At which pressure does the volume per atom of AlAs (zinc blende) reach 21.8 Å³, within 0.1 Å³? To answer this, we ran r2SCAN calculations in VASP. The available runs cover 0, 2, 4 and 6 GPa, and nothing in between or beyond.

We start at 6 GPa, which gives 21.4 Å³.

So far the result is too low. We know that pressure lowers the volume per atom, so the search moves to 4 GPa. That run gives 21.8 Å³.

That counts as a match for the target, and the search ends here after two runs.